We are given 10 crystals that contain iodine and need one with a band gap of 3.72 eV, to within 0.06 eV. Candidates are calculated one by one using rVV10 in VASP. Here are the candidates together with their mean nearest-neighbour distance, taken from earlier calculations.

```
candidate     structure  mean nearest-neighbour distance (Å)
VMoI6             P-31m                                 2.79
MnI2               C2/m                                 2.91
In2ICl             Amm2                                 3.05
BaIBr      half-Heusler                                 3.49
Mn2PI              P3m1                                 2.42
SnI2               R-3m                                 3.24
PbBiAsI2          P-6m2                                 3.13
InPbAsI2          P-6m2                                 3.02
CrI3                R-3                                 2.76
TiCrI6               R3                                 2.79
```

Earlier results for crystals that contain iodine show that those with a larger mean nearest-neighbour distance mostly have a larger band gap. This guides the choice of the next candidate.

The first candidate is PbBiAsI2, whose band gap comes out as 0.00 eV.

Too low, then. Next is BaIBr, whose mean nearest-neighbour distance of 3.49 Å is larger, and it yields 3.72 eV.

Since this crystal meets the target, the search is complete after two runs.